Target: in-plane stress of Li2ZrTeO6 (R3) equal to −1.931 GPa within 0.300 GPa, varying biaxial strain in the (0001) plane. Method PBE, code VASP 6.6.1. The setting can only take the values -1.6, -0.8, +0.8 and +1.6 %.

The initial calculation at +0.8 % gives 1.695 GPa.

The value so far is too high. Since more stretching needs more tensile stress, the next setting to try is −0.8 %, which gives −1.761 GPa.

This meets the target within the tolerance. Total: two runs.